We look for the pressure at which PaRbF6 (Cmme) has a density of 4.67 g/cm³, within 0.06 g/cm³. The runs use rVV10 in the unnamed code. The calculations are restricted to the settings 0, 2.5, 5 and 7.5 GPa.

Starting at 5 GPa gives 5.69 g/cm³. The last result is too high, and pressure raises the density. Accordingly, 0 GPa is tried next. It yields 4.67 g/cm³. The deviation from the target 4.67 g/cm³ is within the tolerance. The search ends here.